We asked at which thickness of a film with (100) faces the minimum direct gap of Cs2TiIBrCl4 (I4mm) reaches 1.28 eV, to within 0.02 eV, and answered this with LDA calculations in VASP. Only the settings 3.7, 7.4, 11.1 and 14.8 Å are accessible in these calculations.

Starting at 11.1 Å, we obtain 1.33 eV.

The result is too high, but with only one point the direction of change is unknown. A second run at 14.8 Å gives 1.27 eV. This is within the tolerance of the target, and the search ends here.